# The band gap of SiGe (wurtzite) as a function of thickness of a hydrogen-capped film with (10-10) faces

The question here: at what thickness of a hydrogen-capped film with (10-10) faces does the band gap of SiGe (wurtzite) reach 1.45 eV, within 0.02 eV? We answer it with HSE06@PBE calculations in GPAW 26.7.0. The structures used here had already been relaxed with PBEsol. Calculations can be done at 6.8, 10.1, 13.5 and 16.9 Å and at no other settings.

The first run, at 6.8 Å, gives 1.71 eV. We started at the edge of the range and landed too high. From here the search can only go one way, so we try 10.1 Å. This gives 1.46 eV. This lands close enough to 1.45 eV, and we stop.